TaMoCN (P-6m2): the thickness of a film with (11-20) faces needed for a wanted work function

The aim is to find the thickness of a film with (11-20) faces at which TaMoCN (P-6m2) has a work function of 3.304 eV, to within 0.030 eV. I use r2SCAN in the unnamed code. Runs are available at 5.4, 7.2, 9 and 10.8 Å and at no other settings.

The first run, at 5.4 Å, gives 3.946 eV. My first run used the setting at one end of the range, and its result came out too high. That leaves only settings on one side, so I ran 9 Å next, which gives 3.446 eV.

Since the last step helped but did not suffice, I go further, to 10.8 Å, and obtain 3.285 eV. That is within the tolerance, so the search ends here.